I search 11 crystals of space group P-62m for a bulk modulus of 50 GPa, within 7 GPa, calculating each candidate in turn with PET-OMat-S in UPET.

I list below the known volume per atom of the candidates, as obtained in earlier calculations.

```
candidate    volume per atom (Å³)
VCoSi                        12.1
Ba2NaLiBi2                   36.3
Ti3Pt3Si2Ge                  15.4
Nb3Co3SiGe2                  14.1
TaNb5N6                      10.9
LiMg2                        21.5
Ba2NaLiSb2                   34.4
LaMgGa                       25.7
Ga2Ni6P                      11.7
TiAgGe                       17.0
Ba2NaLiAs2                   29.6
```

For crystals of space group P-62m, earlier results link a larger volume per atom to a lower value of bulk modulus in most cases. I pick candidates with this in mind.

I start with Ba2NaLiSb2, which gives 28 GPa. Below the target. A crystal with a smaller volume per atom comes next, Ba2NaLiAs2 with 29.6 Å³, giving 30 GPa. The result is below the target. Next is LaMgGa, with a smaller volume per atom of 25.7 Å³, which gives 48 GPa. The result lies within the tolerance, so this crystal is the one sought.